For Ba2HfTiO6 (P4/mmm), the pressure is varied until the lattice parameter c is 8.127 Å within 0.007 Å. Each run is a PET-MAD-S 1.6 calculation in UPET 0.3.1. Calculations are available at 0, 2.5, 5, 7.5 and 10 GPa and at no other settings.

The first run, at 5 GPa, gives 8.054 Å. Pressure usually shortens the lattice parameters. With the current value too low, that points to 0 GPa, which gives 8.130 Å. Close enough to 8.127 Å, and the search stops here. Exactly 8.127 Å would need about 0.20 GPa, interpolated between the runs.